**Crystals of space group I-42d: screening by effective hole mass**

Calculations with WC in SIESTA are used to identify, among 8 crystals of space group I-42d, a crystal with an effective hole mass of 0.176 mₑ, within 0.010 mₑ. Candidates are taken one at a time. The candidates and their minimum direct gaps, taken from earlier calculations, are as follows.

| candidate | minimum direct gap (eV) |
|---|---|
| MgSiAs2 | 1.236 |
| MgGeAs2 | 0.520 |
| AlInAs2 | 0.806 |
| AlCuSe2 | 1.019 |
| MgGeN2 | 2.460 |
| ZnGeN2 | 1.637 |
| InAlSb2 | 0.584 |
| MgSnAs2 | 0.413 |

Earlier results for crystals of space group I-42d show that a larger minimum direct gap mostly goes with a larger effective hole mass. This tendency guided the choice of candidates. The first calculation, for MgGeN2, yields an effective hole mass of 0.506 mₑ. The result lies above the target, so AlInAs2, whose minimum direct gap is smaller at 0.806 eV, is calculated next. It yields 0.171 mₑ. This crystal is therefore the one sought.